Search among crystals of space group I4/m for a crystal with a given density

This search looked for a crystal among 13 crystals of space group I4/m whose density was 5.0 g/cm³ to within 0.5 g/cm³. Each candidate was calculated separately with PBEsol in GPAW 26.7.0.

Each candidate is listed below with its mean atomic mass, which was known before the search.

| candidate | mean atomic mass (u) |
|---|---|
| Lu2YAlO6 | 56.2 |
| TiAu4 | 167.1 |
| Tl2Te5 | 149.5 |
| Sr2ZrRuO6 | 46.4 |
| AlPt4 | 161.5 |
| Zr5Te4 | 107.4 |
| Sr2HfRuO6 | 55.1 |
| Ba2ZrPbO6 | 66.9 |
| Sn5TeS4 | 84.9 |
| TiSnO3 | 42.9 |
| Al4Co | 33.4 |
| Li4TiH4 | 8.9 |
| Sr2HfSnO6 | 56.8 |

The choice was guided by earlier results for crystals of space group I4/m: in most of them, a higher mean atomic mass came with a higher density.

The first candidate was Sn5TeS4, with a density of 5.6 g/cm³.

To bring the value down toward the target, Sr2HfSnO6 was taken next for its lower mean atomic mass of 56.8 u. The result was 7.1 g/cm³.

The result for Sr2HfSnO6 did not follow the rule of thumb and moved away from the target. Mean atomic mass was evidently not all that mattered, and further candidates were calculated. Since the last result exceeded the target, Al4Co was tried next, as its mean atomic mass of 33.4 u was lower. It gave 4.0 g/cm³.

A straight line through the last two results put the target at a mean atomic mass of about 40.9 u. Of the remaining candidates, TiSnO3 came nearest, with 42.9 u, and it gave 5.1 g/cm³.

TiSnO3 met the target with 5.1 g/cm³, after four runs.